At which biaxial strain in the (001) plane does the density of Na2Li3F5 (I4/mmm) come to 2.760 g/cm³? The tolerance is 0.010 g/cm³. To answer this, I ran PET-MAD-S 1.6 calculations in UPET 0.3.1. We were limited to runs at -3, -1.5, 0, +1.5 and +3 %.

The search begins at +1.5 %. Here the result is 2.637 g/cm³. So far the result is too low. Since stretching a crystal usually lowers its density, the next setting should be 0 %. The run with 0 % gives 2.699 g/cm³. Following a straight line through the last two points, the target lies near -1.5 %. The next run is therefore at -1.5 %. It gives 2.761 g/cm³. The result matches 2.760 g/cm³ within the tolerance. So the search stops after three runs.

Here are all the runs in the order they were carried out.

```
strain (%),density (g/cm³)
1.5,2.637
0,2.699
-1.5,2.761
```